## A search among films that contain selenium for a specified electron affinity

The aim is to find, among 16 films that contain selenium, a crystal whose electron affinity is 3.79 eV to within 0.10 eV. Candidates are calculated one after another using r2SCAN in VASP. All calculations start from geometries previously relaxed with PBE. The band gap of each candidate is known from earlier calculations and is listed below.

```
candidate          crystal structure                    film  band gap (eV)
Nb2Se3(010)                   P2_1/m                   3.4 Å          0.165
Pb2TeSe(11-20)                  R-3m                   4.5 Å          1.588
Mg2SeS(11-20)                    R3m                  10.3 Å          3.385
CuSbSe2(010)                    Pnma                  10.1 Å          0.642
Bi2Se3(100)                     Pnma                  17.5 Å          1.224
Pb3TeSe2(100)                   Immm                  12.8 Å          1.323
Cd3Hg2Te4Se(100)               I-4m2                   4.6 Å          1.743
BiSeI(010)                      Pnma                   8.4 Å          2.214
Pb3Se2S(11-20)                 P-3m1                   8.7 Å          1.527
SnPbSeS(11-20)                   R3m                   4.3 Å          1.633
Al2SeS(100)                   Pmn2_1                   9.4 Å          1.307
Be3Se2O(11-20)                     –  11 Å, O at the surface          3.759
Ge2SnTeSe2(11-20)               P3m1                   4.2 Å          1.227
NaSbSeS(11-20)                   R3m                  10.2 Å          1.260
KNaSe(100)                      Pnma                   8.1 Å          2.138
CoSe2(001)                      Pa-3                   5.8 Å          0.441
```

Earlier results for films that contain selenium show that those with a larger band gap mostly have a smaller electron affinity. This relation guides the choice of the next candidate.

The first candidate is Mg2SeS(11-20), with an electron affinity of 3.02 eV.

The value lies below the target. Moving to a smaller band gap, the next choice is BiSeI(010) (band gap: 2.214 eV), with the result 3.79 eV.

Since the value is sufficiently close to the target of 3.79 eV, this is the crystal that was being looked for. The search required two runs.